### Candidate search for a specified bulk modulus among crystals that contain hafnium

Among 12 crystals that contain hafnium, a crystal with a bulk modulus of 176.43 GPa, within 6.00 GPa, was sought. Candidates were calculated one after another using PET-OMAD-S in UPET. For each candidate, volume per atom was available from earlier calculations and is shown here.

| candidate | structure | volume per atom (Å³) |
|---|---|---|
| HfTa4C5 | C2/m | 11.2 |
| ScHf2N3 | Immm | 11.3 |
| HfTiN2 | P-6m2 | 10.3 |
| Hf2Ti5N7 | Immm | 9.9 |
| HfTi3Si8 | Amm2 | 14.4 |
| Hf2SiGe3 | C2 | 16.9 |
| HfPd2 | I4/mmm | 16.5 |
| ZrHfN2 | I4_1/amd | 11.6 |
| HfTiW2O8 | Pmma | 11.3 |
| HfV5CN5 | P3m1 | 9.0 |
| HfTiN | Pmn2_1 | 13.5 |
| Hf3W3C5N | P31m | 11.3 |

The choice was guided by earlier results for crystals that contain hafnium: in most of them, a larger volume per atom came with a lower bulk modulus. The first candidate was Hf2SiGe3, with a bulk modulus of 122.39 GPa. To bring the value up toward the target, HfTi3Si8 was taken next for its smaller volume per atom of 14.4 Å³. The result was 132.40 GPa. The result was below the target, so the next candidate had a smaller volume per atom. This was HfTiN (13.5 Å³), which gave 178.17 GPa. With a result within the tolerance around the target of 176.43 GPa, this crystal was taken as the match after three runs.